# Al4NiCu3 (P4/mmm): density against biaxial strain in the (110) plane

Aim: find the biaxial strain in the (110) plane at which Al4NiCu3 (P4/mmm) has a density of 5.760 g/cm³, within 0.010 g/cm³, using PET-OMat-S in UPET. The only available settings are -1.5, -0.75, 0, +0.75 and +1.5 %.

A first run at +0.75 % yields 5.709 g/cm³.

Stretching a crystal usually lowers its density. With the current value too low, the next setting is 0 %, which yields 5.760 g/cm³.

The result is within tolerance, which ends the search after two runs.